Progress on finding the biaxial strain in the (0001) plane that gives ZnCoAsBr (R3m) the wanted density of states near the Fermi level

Using PBEsol in VASP, we searched for the biaxial strain in the (0001) plane that brings the density of states near the Fermi level of ZnCoAsBr (R3m) to 0.325 states/eV per atom, with a tolerance of 0.002 states/eV per atom. The set of settings we were able to run comprises -2.4, -1.2, 0, +1.2 and +2.4 % and nothing else.

The first run, at 0 %, gave 0.355 states/eV per atom. The result lay too high. To learn which way to move, we ran a second calculation at +1.2 %, giving 0.388 states/eV per atom.

The last two runs, joined by a straight line, point to about -1.1 %. At -1.2 %, the nearest setting we could use, the calculation gave 0.330 states/eV per atom. Since the previous step moved the right way without reaching the target, the next run was placed further on, at -2.4 %, giving 0.321 states/eV per atom. The search ended without a setting that meets the tolerance. The target of 0.325 states/eV per atom lies between the results for the neighbouring settings -2.4 % and -1.2 %, but neither comes close enough, and the nearer of the two is -2.4 % with 0.321 states/eV per atom. A straight line between the two results reaches the target at about -1.9 %.